Among 11 crystals of space group P3m1 that contain tin, one with a mean nearest-neighbour distance of 2.693 Å is sought. The tolerance is 0.040 Å. Calculations run one by one with MACE and MACE-MPA-0+D3(BJ).

The candidates and their known mean atomic masses are listed below.

```
candidate  mean atomic mass (u)
ZrSi2SnO8                    33
SiSn7                       107
TiSnSe2S2                    65
HfTi2SnO8                    43
ZrSnS4                       56
SiGe2SnO8                    35
Si2GeSnO8                    31
Si2SnC3                      35
TiSnS4                       49
Sn3Se4S2                     82
HfSnS4                       71
```

For crystals of space group P3m1 that contain tin, the mean atomic mass and the mean nearest-neighbour distance tend to rise together. A higher mean atomic mass usually means a larger mean nearest-neighbour distance. The search uses this pattern. The first candidate is Si2SnC3. Its mean nearest-neighbour distance comes out as 1.920 Å. The result falls short. Next comes HfSnS4, with a higher mean atomic mass of 71 u. The calculation gives 2.556 Å. The last two results, joined by a straight line, suggest a mean atomic mass of about 79 u. Among those left, Sn3Se4S2 (82 u) is closest, and it gives 2.659 Å. This crystal is the one that was looked for.